Among 9 crystals that contain hafnium, one is sought whose linear thermal expansion coefficient at 300 K lies within 0.20 ×10⁻⁶/K of 4.93 ×10⁻⁶/K. Candidates are calculated one after the other, using PBEsol in VASP. The table lists the bulk modulus of each candidate, taken from earlier calculations.

```json
[
  {"candidate": "Mg2HfB6", "structure": "R-3m", "bulk modulus (GPa)": 188},
  {"candidate": "HfO2", "structure": "P2_1/c", "bulk modulus (GPa)": 203},
  {"candidate": "HfBeSi", "structure": "P6_3/mmc", "bulk modulus (GPa)": 155},
  {"candidate": "HfAlAu2", "structure": "Heusler", "bulk modulus (GPa)": 160},
  {"candidate": "ScHfB4", "structure": "Pmmm", "bulk modulus (GPa)": 233},
  {"candidate": "HfTaCN", "structure": "P4/mmm", "bulk modulus (GPa)": 315},
  {"candidate": "Zr3HfO8", "structure": "I-42m", "bulk modulus (GPa)": 194},
  {"candidate": "ZrHfC2", "structure": "P4/mmm", "bulk modulus (GPa)": 245},
  {"candidate": "Hf2SiGeS2", "structure": "P-4m2", "bulk modulus (GPa)": 144}
]
```

For crystals that contain hafnium, the linear thermal expansion coefficient at 300 K mostly falls as the bulk modulus rises. Earlier results show this. The choice of the next candidate follows it.

1. Starting with HfO2 gives 5.44 ×10⁻⁶/K.
2. The result is above the target. The next candidate should have a higher bulk modulus. ScHfB4, at 233 GPa, gives 5.07 ×10⁻⁶/K.

This crystal is the one sought. The search ends.